Biaxial strain in the (010) plane as a control on the volume per atom of TaNbO5 (Pmc2_1)

For TaNbO5 (Pmc2_1), the goal is a volume per atom of 17.58 Å³ within 0.06 Å³, and the biaxial strain in the (010) plane that gives it is sought through PBEsol calculations in Quantum ESPRESSO. Only the settings -1.2, 0, +1.2 and +2.4 % were available for the runs.

At -1.2 %, the first run yields 16.79 Å³. The value so far is too low. Since stretching a crystal usually gives it more volume, the next setting is 0 %, which gives 17.19 Å³. According to a straight line through the two latest runs, the target should be met near +1.2 %. The nearest setting, +1.2 %, gives 17.60 Å³. With this value inside the tolerance, the search stops after three runs.